Y3InN4 (Pmmm): adjusting share of Y replaced by Al to reach a required lattice parameter c

In this example, runs with PET-OMAD-S in UPET are made at different settings of share of Y replaced by Al until the lattice parameter c of Y3InN4 (Pmmm) lies within 0.04 Å of 6.28 Å. For this question, the available settings are 0, 33.3, 66.7 and 100 % only.

We begin at 100 %, which yields 6.00 Å.

Since the first run sat at the end of the available range and fell short of the target, the remaining candidates all lie on one side. 33.3 % is taken next and yields 6.43 Å.

A linear estimate gives about 57 %. The next run uses the nearest available setting, 66.7 %, and yields 6.26 Å.

This meets the target of 6.28 Å within the tolerance. The search is complete.

For reference, the runs described so far are listed below in chronological order.

```
share replaced (%)	c (Å)
100	6.00
33.3	6.43
66.7	6.26
```